# A search among point defects in crystals that contain scandium for a given substitution energy

The question here is which of 10 point defects in crystals that contain scandium has a substitution energy of 3.8 eV, within 0.2 eV. The substitution energy is calculated one candidate at a time with r2SCAN in VASP.

Earlier calculations provide the change in volume per atom for every candidate, as summarised below.

```
candidate  crystal structure                      defect  change in volume (%)
YSc5N6                  P2/m   C-doped, cell of 24 atoms                   1.0
ScTaO4                  P2/c  Zr-doped, cell of 24 atoms                   1.0
Sc3ZrN4                Pm-3m   P-doped, cell of 32 atoms                   3.5
ScNbSi2O8              I-4m2  Ta-doped, cell of 48 atoms                   0.0
ScZnInO4                 R3m  Ga-doped, cell of 28 atoms                   0.8
ScAlInN3                P3m1  Zn-doped, cell of 36 atoms                  -1.6
ScAlN2                  P3m1  Se-doped, cell of 36 atoms                   3.3
ScP                rock salt  Hf-doped, cell of 32 atoms                  -0.7
ScTaN2              P6_3/mmc   O-doped, cell of 32 atoms                   0.1
ScN              zinc blende  Pb-doped, cell of 32 atoms                   2.0
```

Earlier results for point defects in crystals that contain scandium show that those with a larger change in volume per atom mostly have a higher substitution energy. This guides the choice of the next candidate.

1. We start with Zn-doped ScAlInN3, which gives 1.2 eV.
2. The result lies below the target. We therefore move to a larger change in volume per atom and calculate O-doped ScTaN2 (0.1 %), which yields -0.8 eV.
3. The step to O-doped ScTaN2 increased the distance to the target. Clearly the change in volume per atom does not account for everything, so we continue. To bring the value up, we go to a larger change in volume per atom. The candidate Se-doped ScAlN2, at 3.3 %, gives 3.9 eV.

This crystal is the one sought, and the search ends with three runs in total.